At which biaxial strain in the (100) plane does the mean nearest-neighbour distance of Si3Ge (P2/m) reach 2.3309 Å, within 0.0010 Å? Calculations with PBEsol in the unnamed code can answer this. Runs were possible at a fixed set of settings only. These were -2.4, -1.6, -0.8 and 0 %.

The search begins at 0 %, with a result of 2.3600 Å. The current value is too high. Here the physics helps, since stretching a crystal usually moves its atoms apart. The next setting is therefore -1.6 %. It gives 2.3427 Å. Draw a straight line through the last two points. It reaches the target near -2.69 %. At -2.4 %, the nearest option, the result is 2.3312 Å. That meets the target of 2.3309 Å, so the search is over.